Locating the thickness of a film with (11-20) faces at which VN (WC type) attains a target work function

The target is a work function of 4.058 eV ± 0.005 eV for VN (WC type). The thickness of a film with (11-20) faces is varied and each setting is evaluated with PBEsol in VASP 6.6.1. Calculations are available only at the following settings: 4.1, 5.4, 6.8 and 8.1 Å.

The first setting, 6.8 Å, yields 4.141 eV.

This is above the target. A second run at 8.1 Å establishes the direction and gives 4.147 eV.

The result moved further from the target, so the setting is reversed to 5.4 Å, yielding 4.136 eV.

Proceeding in the same direction to 4.1 Å gives 4.056 eV.

This lies within the tolerance, and the search ends.